This section records a search for the biaxial strain in the (001) plane that brings the mean nearest-neighbour distance of Cd2Co3Cu3N2 (P-4m2) to 2.101 Å, with a tolerance of 0.001 Å. All runs use PBE in VASP. Calculations are available only at the following settings: 0, +0.8, +1.6 and +2.4 %.

The first setting tried is +1.6 %, and the value there is 2.108 Å.

It is known that stretching a crystal usually moves its atoms apart. With the current value too high, the next run therefore uses 0 % and returns 2.101 Å.

The result agrees with the target of 2.101 Å within the tolerance, so the search stops here.